## Which pressure gives CaSe (rock salt) the wanted lattice parameter a

The goal is the pressure at which CaSe (rock salt) has a lattice parameter a of 5.74 Å, to within 0.01 Å. Runs use PBE+D3(BJ) in Quantum ESPRESSO 7.5. Only the settings 0, 2, 4 and 6 GPa are available for runs.

The search begins at 0 GPa, with a result of 5.87 Å. The current result is too high, and pressure usually shortens the lattice parameters. The search therefore moves to 2 GPa and obtains 5.80 Å.

From a linear estimate the target lies at about 3.7 GPa. Running at the nearest setting, 4 GPa, yields 5.74 Å. That meets the target of 5.74 Å: at 4 GPa, the result is 5.74 Å, after three runs.